**Worked example: choosing from crystals of space group I-4 by effective electron mass**

The task is to find, among 12 crystals of space group I-4, a crystal whose effective electron mass is 0.178 mₑ within 0.020 mₑ. Each candidate is calculated in turn with GLLB-SC, using GPAW. All geometries were taken from earlier relaxations with r2SCAN.

The following table lists the minimum direct gap of the candidates, as found in earlier calculations.

| candidate | minimum direct gap (eV) |
|---|---|
| Al2CdTe4 | 2.8 |
| GaInCdSe4 | 2.2 |
| Al2CdS4 | 4.9 |
| ZnGa2S4 | 4.0 |
| AlPO4 | 10.4 |
| CaGa2Se4 | 3.9 |
| TiSnSe4 | 1.6 |
| Ga2CdSe4 | 2.6 |
| GaPO4 | 8.7 |
| Si9Pb | 1.5 |
| Al2CdSe4 | 3.6 |
| ZnAlGaS4 | 4.8 |

Among crystals of space group I-4, a larger minimum direct gap has mostly gone with a larger effective electron mass in earlier results, and this guides which candidate to try.

Take ZnAlGaS4 first. Its calculated effective electron mass is 0.292 mₑ. To bring the value down, we move to Al2CdTe4, whose minimum direct gap of 2.8 eV is smaller. Its result is 0.208 mₑ. A linear estimate from the last two results points to a minimum direct gap of roughly 2.1 eV. Among those not yet tried, GaInCdSe4 lies nearest with 2.2 eV, and we obtain 0.155 mₑ. A straight line through the last two results puts the target at a minimum direct gap of about 2.5 eV. Of the candidates left, Ga2CdSe4 (2.6 eV) comes nearest, and it gives 0.166 mₑ. That matches the target of 0.178 mₑ, so this crystal is the one sought.